**Screening films that contain magnesium by ionisation energy**

Which of these 9 films that contain magnesium has an ionisation energy of 6.949 eV, within 0.100 eV? We find out by calculating one candidate after another with LDA in the unnamed code.

Here is the band gap of each candidate, known from earlier calculations:

```
candidate,crystal structure,film,band gap (eV)
Mg2ZnCdO4(11-20),P3m1,8.2 Å,1.6
MgCdS2(11-20),P3m1,6.0 Å,2.5
MgSnTeS(11-20),R3m,18.3 Å,0.4
MgCd3O4(10-10),–,"12 Å, Mg at the surface",0.6
Mg2CdHg2Te3S2(010),Cm,4.4 Å,2.0
MgSnN2(11-20),R3m,6.7 Å,0.4
MgV2O6(110),C2/m,9.6 Å,2.5
MgSiO3(11-20),R-3,7.1 Å,3.6
Mg4SiGe(101),P4/mmm,7.2 Å,0.6
```

Earlier results on films that contain magnesium link the two properties. Where the band gap is larger, the ionisation energy is mostly higher as well, and this guides which candidate to try.

MgSnN2(11-20) first. Its ionisation energy is 5.305 eV. The value falls short. A larger band gap should help, so Mg2CdHg2Te3S2(010), at 2.0 eV. It gives 5.870 eV. The result is below the target, so we move to a larger band gap. MgCdS2(11-20) has 2.5 eV and gives 6.379 eV. Below target. Next is MgSiO3(11-20), with a larger band gap of 3.6 eV. Result: 6.937 eV. That settles it. This crystal is the one looked for.